### Screening crystals that contain indium by formation energy

Question: which of these 14 crystals that contain indium reaches a formation energy of -0.3979 eV/atom, within 0.0800 eV/atom? We answer it with r2SCAN+rVV10 in the unnamed plane-wave code, one candidate per run.

We already know the mean nearest-neighbour distance of every candidate from earlier calculations:

\begin{tabular}{lrr}
\hline
candidate & structure & mean nearest-neighbour distance (Å) \\
\hline
Y2In8Co & P4/mmm & 2.970 \\
Sc3InN4 & Pmmm & 2.245 \\
AlIn2Fe3Co6 & Immm & 2.466 \\
GaInSe2 & P6\_3mc & 2.555 \\
Sc6InN7 & C2/m & 2.227 \\
ScInN2 & P3m1 & 2.152 \\
InNi4Ge3 & Im-3m & 2.574 \\
AlGa3In2Sb6 & P3m1 & 2.682 \\
GaIn3Te2Se2 & P3m1 & 2.683 \\
In2IN & P-6m2 & 2.574 \\
InS & C2/m & 2.547 \\
Li2TmIn & Heusler & 2.971 \\
ScIn3O6 & R3 & 2.099 \\
YSc2In2N5 & Imm2 & 2.282 \\
\hline
\end{tabular}

This rule holds for crystals that contain indium in earlier results: if the mean nearest-neighbour distance is larger, the formation energy is mostly higher too. It guides the search.

1. First we calculate Li2TmIn. Its formation energy is -0.2772 eV/atom.
2. The result is too high. Next comes a crystal with a smaller mean nearest-neighbour distance. We take Y2In8Co (2.970 Å) and get -0.4079 eV/atom.

This is the crystal we were looking for.